The band gap of 10 crystals of 5 elements is to be calculated with PBEsol+D3(BJ) in GPAW, one candidate at a time, until one meets 0.514 eV within 0.100 eV. The calculations start from structures that had already been relaxed with PBEsol.

The candidates and their known mean atomic mass are listed below.

```
candidate	structure	mean atomic mass (u)
AlGaIn2Sb2As2	Pmm2	89.96
AlGaIn2SbAs3	Cm	84.11
CsRbSnI3Br3	C2	106.39
AlGaIn2As2P2	Pmm2	67.27
Mg2ZnAl3Sb3Te3	Cm	78.58
Al3Ga3SbAs3P2	Cm	58.22
Ga2In4SbAs2P3	Cm	80.27
AlGa2In2As4P	Cm	72.67
BaCSNCl	P2_1/m	46.17
NaLiGeTeO6	R3	32.62
```

Earlier results for crystals of 5 elements show that those with a higher mean atomic mass mostly have a smaller band gap, and this guided the choice of candidates. The search starts with BaCSNCl, for which the band gap is 3.909 eV. To bring the result down, we choose a crystal with a higher mean atomic mass, CsRbSnI3Br3 at 106.39 u, which gives 0.260 eV. This is too low, so a crystal with a lower mean atomic mass comes next: AlGaIn2Sb2As2, whose mean atomic mass is 89.96 u. It gives 0.000 eV. With AlGaIn2Sb2As2, the result moves away from the target despite the rule of thumb, so the mean atomic mass is not the only factor. The search goes on. With the result too low, the search moves to Ga2In4SbAs2P3, whose mean atomic mass of 80.27 u is lower, and obtains 0.000 eV. To raise the result, we choose a crystal with a lower mean atomic mass, AlGa2In2As4P at 72.67 u, which gives 0.454 eV. This crystal therefore meets the target of 0.514 eV, which completes the search after five runs.